Using r2SCAN in VASP 6.6.1, we searched for the biaxial strain in the (010) plane at which the density of VS (Pnma) equalled 5.10 g/cm³ within 0.01 g/cm³. Calculations were limited to the settings -2.4, -1.6, -0.8 and 0 %.

Starting at −2.4 %, we found 5.23 g/cm³. Given a value that was too high, and given that stretching a crystal usually lowers its density, the search moved to −0.8 %. The calculation returned 5.15 g/cm³. The linear estimate from the last two runs was about +0.20 %. The closest setting available was 0 %, and it gave 5.10 g/cm³. This was within the tolerance of the target, and the search ended after three runs.

The table below lists every run described above, in the order in which it was carried out.

| strain (%) | density (g/cm³) |
|---|---|
| −2.4 | 5.23 |
| −0.8 | 5.15 |
| 0 | 5.10 |